## The biaxial strain in the (0001) plane that gives Al2GaAs2P (P3m1) a chosen mean nearest-neighbour distance

Runs with PET-MAD-S 1.6 in UPET 0.3.1 determine the biaxial strain in the (0001) plane at which Al2GaAs2P (P3m1) has a mean nearest-neighbour distance of 2.4058 Å, within 0.0030 Å. Only the settings -3.6, -2.4, -1.2 and 0 % are available for this search.

The search begins at 0 %, which yields 2.4120 Å. The current value is too high. It is known that stretching a crystal usually moves its atoms apart. This points the search to −2.4 %, and the run there gives 2.3852 Å. The target lies between the results at −2.4 % and 0 %, so the next run uses −1.2 %, which lies between them. It gives 2.3984 Å. Between the neighbouring settings −1.2 % and 0 % the result passes 2.4058 Å, yet neither setting reaches the tolerance. The search reports 0 % as the closest, with 2.4120 Å, and estimates from a straight line that the target lies at about −0.5 %.